We set out to find which of 13 crystals of three elements has a mean nearest-neighbour distance of 2.60 Å, within 0.04 Å, calculating the mean nearest-neighbour distance with PBEsol in the unnamed code for one candidate at a time.

The table below gives the mean atomic mass of each candidate, which was known before the search began.

\begin{tabular}{lrr}
\hline
candidate & structure & mean atomic mass (u) \\
\hline
LiScO2 & R-3m & 21.0 \\
ZrWC2 & P4/mmm & 74.8 \\
YSc3Cu4 & Im-3m & 59.7 \\
Ta6AlNi & Pm-3 & 146.4 \\
NbV2As & Ama2 & 67.4 \\
Mg5Cd2O7 & C2/m & 32.7 \\
Al2Ga3N5 & R3m & 33.3 \\
TiW3N4 & P-6m2 & 81.9 \\
Gd2Ti2O7 & Fd-3m & 47.5 \\
TaNb4Mo5 & P4/mmm & 103.2 \\
Fe2CoNi5 & Pmmm & 58.0 \\
NbCuN2 & R-3m & 46.1 \\
Fe12PdPt3 & I4/mmm & 85.1 \\
\hline
\end{tabular}

Since earlier work on crystals of three elements found that a higher mean atomic mass usually accompanies a larger mean nearest-neighbour distance, the candidates were chosen with this in mind. For LiScO2, the first candidate, the mean nearest-neighbour distance turned out to be 1.85 Å. Since the value lay below the target, the next candidate was TaNb4Mo5, which has a higher mean atomic mass of 103.2 u, and its calculation returned 2.77 Å. Drawing a straight line through the two most recent results points to a mean atomic mass of roughly 88.0 u. Among the candidates left, Fe12PdPt3 lies closest, at 85.1 u, and its calculation returned 2.59 Å. The search therefore stopped with this crystal as the one being looked for.